This search runs through 13 crystals that contain tin, one PBE calculation in GPAW at a time, until a band gap of 0.403 eV, within 0.090 eV, turns up. A prior relaxation with r2SCAN fixes the crystal structures used here. The search can draw on the mean atomic mass, known for all candidates and listed below.

```
candidate	structure	mean atomic mass (u)
GeSnSeS	R3m	76
TiSn2O6	C2	42
RuSn2	I4/mcm	113
Si2GeSnO8	Immm	31
Ca2TiSnO6	P4/mmm	34
SrCaSn2O6	P4/mmm	46
SnSiO4	Cmmm	35
SnPb5Se3S3	Cm	124
Si7SnC8	Cm	26
Hf2TiSnPb4O12	I4mm	77
Ge4SnPb	P3m1	103
SnSeS	Cc	77
Si7Sn	Cm	39
```

Earlier data on crystals that contain tin suggest that the mean atomic mass and the band gap move apart: a higher mean atomic mass mostly comes with a smaller band gap. The choice of candidates follows this.

The search starts with Hf2TiSnPb4O12. Its band gap is 2.370 eV. Too high. We turn to SnPb5Se3S3, whose mean atomic mass is higher at 124 u, and obtain 0.358 eV. That matches the target of 0.403 eV, and the search ends after two runs.